# Thickness of a film with (110) faces and the mean nearest-neighbour distance of ScS (rock salt)

At which thickness of a film with (110) faces does the mean nearest-neighbour distance of ScS (rock salt) equal 2.506 Å, within 0.002 Å? The question is answered by PBEsol calculations in VASP. No settings other than 3.6, 5.5, 7.3 and 9.1 Å are accessible to calculation.

The search begins at 9.1 Å, where the result is 2.513 Å.

At the limit of the range the value obtained was higher than required. The search therefore moves inward to 7.3 Å, for which the calculation gives 2.511 Å.

The last step went the right way but not far enough, so the next run is made further on, at 5.5 Å. It gives 2.505 Å.

This result lies within the tolerance, and the search ended.